# Finding a given electron affinity among films that contain aluminium

The question is which of 10 films that contain aluminium has an electron affinity of 4.726 eV, within 0.060 eV. The electron affinity is calculated with PBE+D3(BJ) in CP2K, one candidate at a time. All structures were first relaxed with PBE, and the properties were then calculated on those geometries. For each candidate the band gap is already known from earlier calculations, and these values are collected in the following table.

| candidate | crystal structure | film | band gap (eV) |
|---|---|---|---|
| AlBN2(11-20) | – | 9 Å, N at the surface | 2.454 |
| LiAlS2(11-20) | R3m | 3.8 Å | 3.549 |
| Al3As2P(11-20) | P3m1 | 8.0 Å | 1.268 |
| Al2Ga2InAs5(010) | Cm | 6.2 Å | 0.410 |
| Al4GaP5(11-20) | R3m | 5.8 Å | 0.477 |
| Al3Ga2SbAs4(11-20) | R3m | 4.1 Å | 1.707 |
| AlInSbN(11-20) | R3m | 3.9 Å | 1.471 |
| AlInAsP(11-20) | R3m | 12.4 Å | 1.083 |
| Al3B3PN5(11-20) | – | 9 Å, P at the surface | 1.707 |
| GaAlSb2(11-20) | R3m | 8.8 Å | 0.722 |

Among films that contain aluminium, a larger band gap has generally gone together with a smaller electron affinity in earlier results, which helps to decide which candidate to try.

1. The calculation for Al3B3PN5(11-20), the first candidate, yields an electron affinity of 3.591 eV.
2. That is too low, so a crystal with a smaller band gap is chosen next: Al2Ga2InAs5(010), whose band gap is 0.410 eV. It gives 4.716 eV.

With this the result falls inside the tolerance, which identifies the crystal that was looked for.